We search 9 crystals that contain scandium for a band gap of 3.50 eV, within 0.10 eV, using PBEsol calculations in VASP, one candidate after another. From earlier calculations, the mean nearest-neighbour distance is already known for each candidate:

<table>
<tr><th>candidate</th><th>structure</th><th>mean nearest-neighbour distance (Å)</th></tr>
<tr><td>ScTaAl2As2</td><td>F222</td><td>2.681</td></tr>
<tr><td>ScSbO4</td><td>I-4</td><td>1.890</td></tr>
<tr><td>Sc3InN4</td><td>Fmmm</td><td>2.229</td></tr>
<tr><td>La2ScTl9</td><td>P-3m1</td><td>3.260</td></tr>
<tr><td>ScInAu2</td><td>Heusler</td><td>2.895</td></tr>
<tr><td>NaScHf2O6</td><td>I-42m</td><td>2.125</td></tr>
<tr><td>Sc2AlGa3N6</td><td>Pm</td><td>2.108</td></tr>
<tr><td>YSc2InN4</td><td>P4mm</td><td>2.228</td></tr>
<tr><td>ScNbCd2O6</td><td>P4/mmm</td><td>2.092</td></tr>
</table>

For crystals that contain scandium, the mean nearest-neighbour distance and the band gap mostly move in opposite directions in earlier results, with a larger mean nearest-neighbour distance going with a smaller band gap. The choice below follows this.

Starting with ScInAu2, the result is 0.00 eV. With the value below the target, ScNbCd2O6 is chosen for its smaller mean nearest-neighbour distance of 2.092 Å. It yields 0.00 eV. The result is too low, so the search moves to a smaller mean nearest-neighbour distance. For ScSbO4, with 1.890 Å, the value is 3.55 eV. The search among the candidates therefore ends with this crystal, whose result lies within the tolerance.